The band gap across crystals of space group P-6: looking for a given value

This section searches 8 crystals of space group P-6 for one with a band gap of 1.018 eV. A deviation of 0.100 eV is allowed. Each candidate is calculated separately with PBE in ABINIT 10.8.3. For all candidates, the mean atomic mass is already available. The following table lists it.

\begin{tabular}{lr}
\hline
candidate & mean atomic mass (u) \\
\hline
LaYCl6 & 55 \\
Sc3CuTeSeS3 & 56 \\
BaSrH3NO6 & 28 \\
Ta5NbC6 & 89 \\
Sc2I3Br3 & 89 \\
Ta5NbN6 & 90 \\
Ta5NbP6 & 99 \\
La2I3Br3 & 112 \\
\hline
\end{tabular}

Earlier results for crystals of space group P-6 show a trend. Those with a higher mean atomic mass mostly have a smaller band gap. We use this to guide the choice.

First, BaSrH3NO6 is calculated. The result is 2.938 eV.

Since the value is too high, the search moves to a higher mean atomic mass. The next candidate is Sc3CuTeSeS3, with 56 u. It gives 0.997 eV.

This crystal meets the target. No further candidates need to be checked.